Calculations with MACE-MPA-0 in MACE 0.3.16 locate the strain along [100] under uniaxial stress at which the volume per atom of ScPO4 (I4_1/amd) comes to 11.01 Å³, accepting a deviation of 0.01 Å³. We compute this quantity only at 0, +0.8, +1.6 and +2.4 %.

The search begins at +1.6 %, which yields 11.05 Å³. Because stretching a crystal usually gives it more volume and the present value is too high, we choose 0 % as the next setting. It gives 10.93 Å³. From a linear estimate, the target lies at about +1.07 %. The nearest setting we can use is +0.8 %, and it yields 10.99 Å³. Neither +0.8 % nor +1.6 % yields a result within the tolerance, although the target of 11.01 Å³ lies between them. We report +0.8 % as the closest, with 10.99 Å³, and a straight line through both results meets the target at about +1.07 %.